Biaxial strain in the (0001) plane needed for a chosen density in LaAlO3 (R-3c)

The density of LaAlO3 (R-3c) should come to 6.65 g/cm³, within 0.02 g/cm³. I search over the biaxial strain in the (0001) plane, with MACE-MPA-0 in MACE 0.3.16. I have no settings other than -4.5, -3, -1.5 and 0 % to work with.

First run, at 0 %: 6.36 g/cm³. Current result: too low. Because stretching a crystal usually lowers its density, the next setting is -1.5 %. It gives 6.50 g/cm³. Drawing a straight line through the last two results, I expect the target at about -3.1 %. At -3 %, the nearest setting, the result is 6.65 g/cm³. This result is within the tolerance, so no further runs are needed.

All runs described above are listed below in the order I made them.

```
strain (%)  density (g/cm³)
0                      6.36
-1.5                   6.50
-3                     6.65
```